We look for the biaxial strain in the (001) plane that brings the volume per atom of Ta2VC3 (I4/mmm) to 10.259 Å³, to within 0.020 Å³, calculating with PBEsol in VASP. Only the settings -0.75, 0, +0.75 and +1.5 % were available for the calculations.

Starting with 0 %, we get 10.384 Å³. The value so far is too high. Since stretching a crystal usually gives it more volume, the next setting should lie on the side that corrects this, so we try −0.75 %, which gives 10.257 Å³. The result is within the tolerance, so the search is complete after two runs in total. To hit 10.259 Å³ exactly, interpolation between the runs suggests about −0.738 %.